Selecting one of the crystals that contain strontium by its transverse speed of sound

Among 11 crystals that contain strontium, I looked for one with a transverse speed of sound of 2.55 km/s (within 0.08 km/s), calculating candidates one by one with MACE-MPA-0 in MACE 0.3.16.

Earlier calculations provide the mean nearest-neighbour distance for every candidate, as shown in the following table.

```
candidate             mean nearest-neighbour distance (Å)
SrCuN (P6_3/mmc)                                     2.38
KSrZrNbO6 (P4_2/mmc)                                 2.21
BaSrCuTeO2 (P4/mmm)                                  2.50
BaSr2Hf3O9 (P-3m1)                                   2.24
SrGa2 (P6/mmm)                                       2.83
Sr3Rh2O7 (I4/mmm)                                    2.15
SrCu7O12 (Im-3)                                      1.94
Sr2ZrPbO6 (Fm-3m)                                    2.27
SrCa2BiP (P4/mmm)                                    2.93
Sr2NbAlO6 (P4/mmm)                                   2.11
BaSrHfTiO6 (Pmm2)                                    2.13
```

The choice of the next candidate is guided by earlier results for crystals that contain strontium, in which a larger mean nearest-neighbour distance mostly coincided with a lower transverse speed of sound.

1. Starting with SrCu7O12, the result is 3.02 km/s.
2. That is too high, so the next candidate should have a larger mean nearest-neighbour distance: Sr2NbAlO6, at 2.11 Å. It gave 4.33 km/s.
3. The result for Sr2NbAlO6 moved away from the target, against the rule of thumb, so the mean nearest-neighbour distance is evidently not all that counts. Since the result is above the target, I chose a crystal with a larger mean nearest-neighbour distance, namely SrCa2BiP (2.93 Å), which gave 1.36 km/s.
4. A linear estimate from the last two points places the target near a mean nearest-neighbour distance of 2.60 Å. The closest remaining candidate is BaSrCuTeO2, at 2.50 Å, which yielded 2.35 km/s.
5. A linear estimate from the last two results points to a mean nearest-neighbour distance near 2.41 Å. The closest remaining candidate is SrCuN, at 2.38 Å, which gives 2.60 km/s.

With this result, the crystal sought has been found, after five runs.